Calculations with HSEsol in the unnamed plane-wave code were made, one candidate at a time, to find which of 13 crystals of three elements had a band gap of 4.11 eV within 0.10 eV. The crystal structures had been relaxed with LDA beforehand.

Each candidate's mean atomic mass, known beforehand, is given in the table below.

```
candidate	structure	mean atomic mass (u)
Sc3Ga2N5	R-3m	34.4
Al3InSb4	R3m	85.4
Sc2SeO2	I-4m2	40.2
Sc3In2N5	R-3m	43.5
BaTiO3	Amm2	46.6
MgCo2O4	Cmcm	29.5
InAu3Se2	Pmmm	143.9
Be5CdO6	Cm	21.1
GaAlAs2	P3m1	61.6
BaFeO3	cubic perovskite	48.2
GaAlAs2	Cm	61.6
Ga3InSb4	R3m	101.4
Ga2BP3	Cc	40.5
```

The choice was guided by earlier results for crystals of three elements, in which a higher mean atomic mass mostly went with a smaller band gap.

First, Sc3In2N5 was calculated: 2.27 eV. The value was below the target. A lower mean atomic mass was needed, and MgCo2O4, at 29.5 u, gave 2.83 eV. This was too low, so a crystal with a lower mean atomic mass came next: Be5CdO6, whose mean atomic mass was 21.1 u. It gave 4.10 eV. That result was within the tolerance, and the search among the crystals ended with this one.